To locate the biaxial strain in its plane that brings the minimum direct gap of GeS (single layer) to 2.644 eV (tolerance 0.006 eV), we carried out a series of HSE06@PBE calculations with GPAW. The crystal structures had previously been relaxed with PBE. Calculations are available only at the following settings: -0.5, 0, +0.5 and +1 %.

We began at 0 %, which yields 2.604 eV. The value falls short of the target. To establish the direction of change, a second calculation was performed at +0.5 %, yielding 2.646 eV. The tolerance is thus satisfied, and the search terminates after two runs. Interpolated between the runs, exactly 2.644 eV would be attained at roughly +0.476 %.